### Finding the strain along [0001] under uniaxial stress at which CdSe (wurtzite) reaches a target transverse strain

Calculations with PBEsol in VASP 6.6.1 are used to determine the strain along [0001] under uniaxial stress at which the transverse strain of CdSe (wurtzite) equals -0.656 %, within a tolerance of 0.060 %. Calculations can be carried out only at the following settings: -2, -1, +1 and +2 %.

A first calculation is made at -2 %. The result is 0.651 %. It is known that a crystal that is stretched in one direction usually shrinks across it. With the present value too high, the search therefore continues with -1 %, and the result is 0.323 %.

According to a straight line through the last two points, the target lies at roughly +2.0 %. At +2 %, the nearest available setting, the value is -0.634 %. This agrees with the target of -0.656 % within the tolerance, which concludes the search after three runs.

The table below lists all runs described above, in the order in which they were carried out.

| strain (%) | transverse strain (%) |
|---|---|
| -2 | 0.651 |
| -1 | 0.323 |
| 2 | -0.634 |